To find the biaxial strain in the (100) plane that brings the mean nearest-neighbour distance of TiNbV2O8 (Cmmm) to 1.9415 Å within 0.0020 Å, runs with r2SCAN in the unnamed code are made at several settings. Runs could be performed at -1.2, 0, +1.2 and +2.4 % and at no other settings.

At 0 %, the first run yields 1.9528 Å. Here the value was too high, and stretching a crystal usually moves its atoms apart. The next setting chosen on that basis was -1.2 %, giving 1.9402 Å. Since this is within the tolerance of the target value, the search was complete after two runs.